Choice of strain along [010] under uniaxial stress for a target volume per atom in HfTiMo2 (P2/m)

For HfTiMo2 (P2/m), the volume per atom is to be brought to 16.458 Å³, within 0.006 Å³, by choice of strain along [010] under uniaxial stress. Each run is a calculation with PBEsol in VASP 6.6.1. The set of settings for which results can be obtained is limited to -1.6, -0.8, 0, +0.8 and +1.6 %.

A first calculation at 0 % returns 16.521 Å³. The value so far is too high. Since stretching a crystal usually gives it more volume, the next run uses -0.8 %. It gives 16.491 Å³.

A line through the last two points meets the target at about -1.68 %. The run at -1.6 %, the nearest setting, yields 16.461 Å³. The tolerance is met, so no further run is needed.